At which share of Mo replaced by Nb does the mean nearest-neighbour distance of MoS2 (P6_3/mmc) reach 2.4347 Å, within 0.0030 Å? This is determined by calculations with rVV10 in VASP 6.6.1. Only the settings 0, 25, 50, 75 and 100 % are available for calculation.

The first run is made at 75 %. Result: 2.4777 Å. The value is above the target. A second run at 100 % is made to find the direction and gives 2.5030 Å. The linear estimate is about 33 %. Nearest setting: 25 %. Result: 2.4458 Å. A straight line through the last two runs reaches the target at about 10 %. The nearest available setting, 0 %, gives 2.4363 Å. The result lies within the tolerance of the target, so the search was ended after four runs.